This entry records a search among 15 crystals of space group P-6m2 for one with an elastic constant C12 of 97.35 GPa, to within 5.00 GPa. Candidates are calculated one after another using PBEsol in the unnamed plane-wave code.

For each candidate, the mean nearest-neighbour distance is available from earlier work and is summarised here.

<table>
<tr><th>candidate</th><th>mean nearest-neighbour distance (Å)</th></tr>
<tr><td>ZrAlWC</td><td>2.35</td></tr>
<tr><td>HfTiN2</td><td>2.17</td></tr>
<tr><td>TiNi6Si4</td><td>2.28</td></tr>
<tr><td>Ta3Nb2N5</td><td>2.21</td></tr>
<tr><td>AlGaIn2S6</td><td>2.43</td></tr>
<tr><td>Ni3Cu3Sn2</td><td>2.56</td></tr>
<tr><td>BaAlSi</td><td>2.83</td></tr>
<tr><td>Lu2ScAlO6</td><td>2.00</td></tr>
<tr><td>Mo2SbP</td><td>2.51</td></tr>
<tr><td>TaRuWC</td><td>2.28</td></tr>
<tr><td>Nb4MoC2N3</td><td>2.20</td></tr>
<tr><td>HfNb3N4</td><td>2.20</td></tr>
<tr><td>In2Ni3Sn</td><td>2.60</td></tr>
<tr><td>LaPtSb</td><td>2.86</td></tr>
<tr><td>NbW2CN2</td><td>2.18</td></tr>
</table>

Previous results for crystals of space group P-6m2 point to an opposing tendency, namely that a larger mean nearest-neighbour distance mostly accompanies a lower elastic constant C12. This informs the choice.

1. First, NbW2CN2 was calculated, giving 203.26 GPa.
2. The value lies above the target. The next calculation was for In2Ni3Sn, which has a larger mean nearest-neighbour distance (2.60 Å), and the result was 102.04 GPa.

This identifies the crystal in question, and no further candidates were examined.